For ScAg (CsCl type), the question was at which thickness of a film with (110) faces its density of states near the Fermi level would equal 1.21 states/eV per atom, to within 0.01 states/eV per atom. Runs with PBEsol in SIESTA were made to answer it. Runs could be performed only at 4.8, 7.2, 9.6 and 12 Å.

The first run, at 7.2 Å, gave 1.15 states/eV per atom.

The value was too low. Since one run alone did not show which way to go, a second run followed at 9.6 Å, giving 1.04 states/eV per atom.

The result had moved away from the target, and the next run, at 4.8 Å on the other side, gave 1.21 states/eV per atom.

The search was therefore finished, having reached 1.21 states/eV per atom within the tolerance.

The runs were recorded as follows, listed in the order of execution.

| thickness (Å) | DOS within 0.2 eV of the Fermi level (states/eV per atom) |
|---|---|
| 7.2 | 1.15 |
| 9.6 | 1.04 |
| 4.8 | 1.21 |